We look for a crystal among 14 crystals of space group P-6m2 that contain nitrogen whose mean nearest-neighbour distance is 2.208 Å, to within 0.010 Å. Each candidate is calculated in turn, using PBEsol in Quantum ESPRESSO 7.5. The table below lists the mean atomic mass of each candidate, which is already known.

```
candidate,mean atomic mass (u)
Zr5HfN6,59.9
Li6AsN,16.3
Nb4CrN5,49.4
HfNbN2,74.9
Sc2CuSiN4,29.7
Ta2WCN2,97.6
TiCrN2,32.0
Hf2TaN3,96.7
Ga2CuSnN4,47.2
Hf2CN,95.7
Zr3HfN4,63.5
ZrTa2N3,82.5
TiWN2,64.9
TiMoN2,43.0
```

Among crystals of space group P-6m2 that contain nitrogen, a higher mean atomic mass mostly goes with a larger mean nearest-neighbour distance. The search uses this rule to choose the next candidate.

The calculation for Li6AsN comes first. It yields 2.195 Å. The value is below the target. The next candidate needs a higher mean atomic mass. Sc2CuSiN4 has 29.7 u and gives 1.941 Å. Against the trend, Sc2CuSiN4 gives a result further from the target. The search goes on, with mean atomic mass as a guide but not a rule. Being too low, this calls for a candidate with a mean atomic mass that is higher. Hf2CN, at 95.7 u, gives 2.254 Å. From a linear estimate through the last two points, the target lies at a mean atomic mass of about 86.0 u. ZrTa2N3, at 82.5 u, comes closest and returns 2.224 Å. A straight line through the last two results puts the target at a mean atomic mass of about 75.5 u. Of the crystals left, HfNbN2 comes nearest with 74.9 u, and it gives 2.211 Å. This matches the target of 2.208 Å within the tolerance. It is the crystal that was sought.